The target is a transverse speed of sound of 1.086 km/s with a tolerance of 0.080 km/s, among 14 crystals of space group R-3. Calculations use SevenNet-0 in SevenNet, one candidate at a time.

Each candidate's mean nearest-neighbour distance is already available from earlier calculations, as shown here.

```
candidate  mean nearest-neighbour distance (Å)
BaSbO3                                    2.23
La2ZrPbO6                                 2.23
La2AlInO6                                 2.05
Ca3MgTe8                                  2.89
La2TiPbO6                                 2.13
ZrZnO3                                    2.06
La2HfPbO6                                 2.20
MgCoO3                                    1.89
TaNbAg2O6                                 2.10
La2AlBiO6                                 2.09
Sr2TaBiO6                                 2.15
Hf3Au4                                    2.79
La2AlGaO6                                 2.04
CaMg3Te8                                  2.85
```

In earlier results on crystals of space group R-3, the transverse speed of sound was mostly lower for those with a larger mean nearest-neighbour distance. This trend guides the choice.

We begin with ZrZnO3. Its transverse speed of sound comes out as 2.268 km/s.

The last result is above the target, so Hf3Au4 follows, whose mean nearest-neighbour distance of 2.79 Å is larger. It yields 1.077 km/s.

That matches the target of 1.086 km/s, and the search among the crystals stops here.